We look for a crystal among 13 crystals of the Cu3Au type with an elastic constant C12 of 166.9 GPa. A result within 7.0 GPa counts. Each candidate is calculated on its own with r2SCAN in VASP. Earlier calculations give the mean nearest-neighbour distance for each candidate. They are listed in the table below.

| candidate | mean nearest-neighbour distance (Å) |
|---|---|
| Pt3Pb | 2.90 |
| SrCa3 | 4.04 |
| CaCd3 | 3.26 |
| La3In | 3.59 |
| YSn3 | 3.32 |
| TaAg3 | 2.92 |
| Pd3Ru | 2.74 |
| Pt3Ge | 2.78 |
| Ni3Ru | 2.52 |
| NiAg3 | 2.80 |
| InPt3 | 2.84 |
| NbCd3 | 3.03 |
| Pt3Ru | 2.76 |

I used a trend from earlier results for crystals of the Cu3Au type. In these, a larger mean nearest-neighbour distance mostly comes with a lower elastic constant C12.

The first candidate is TaAg3. Its elastic constant C12 comes out as 139.3 GPa.

This is too low. So we pick a crystal with a smaller mean nearest-neighbour distance: Pt3Ge, with 2.78 Å. It gives 201.0 GPa.

A linear estimate from the last two results gives a mean nearest-neighbour distance of about 2.86 Å. InPt3 is the closest of the remaining candidates, with 2.84 Å. It gives 187.2 GPa.

The value is too high, so the next crystal needs a larger mean nearest-neighbour distance. We try Pt3Pb (2.90 Å) and get 171.8 GPa.

The value is close enough to 166.9 GPa. This crystal is the answer.